Selecting a crystal with a target formation energy from crystals that contain tungsten

From 13 crystals that contain tungsten, a crystal with a formation energy of -0.85 eV/atom, within 0.10 eV/atom, was sought. Each candidate was calculated individually with LDA in SIESTA. Earlier calculations had given the mean nearest-neighbour distance of every candidate. These values are collected in the following table.

| candidate | mean nearest-neighbour distance (Å) |
|---|---|
| WSe2 (P4_2/mnm) | 2.4804 |
| WPI (P-6m2) | 2.6109 |
| W2TeS3 (C2/m) | 2.4444 |
| Hf2W3N5 (I4/mmm) | 2.1316 |
| VW2CN2 (Amm2) | 2.1230 |
| NbW3Se8 (P-6m2) | 2.5454 |
| V2WMoS8 (Pmm2) | 2.3415 |
| WO3 (P4/nmm) | 1.8299 |
| W2TeSe3 (P3m1) | 2.5667 |
| TaW (CsCl type) | 2.7599 |
| WO3 (ReO3 type) | 1.8923 |
| BaSrW2O8 (I-4) | 1.9238 |
| TiWN2 (Pmm2) | 2.1263 |

Candidates were selected using the trend found earlier for crystals that contain tungsten: a larger mean nearest-neighbour distance mostly came with a higher formation energy. Starting with TiWN2, we obtained -1.69 eV/atom. The next candidate, W2TeS3, was chosen for its larger mean nearest-neighbour distance of 2.4444 Å, because the previous value was too low. It gave -0.78 eV/atom. This crystal met the requirement, and the search ended after two runs.